## Pressure as a control on the lattice parameter c of Y3AlO6 (R3)

This search targets a lattice parameter c of 13.82 Å, within 0.03 Å, for Y3AlO6 (R3). The variable is the pressure, and PBEsol calculations in VASP supply each value. Only the settings 0, 3, 6, 9 and 12 GPa enter the calculations, so the answer must come from among them.

The search starts at 0 GPa, where the result is 14.17 Å. The search now has a value that is too high. Because pressure usually shortens the lattice parameters, it turns to 6 GPa, and this run produces 13.83 Å. This is within the tolerance of the target value, so the search ends.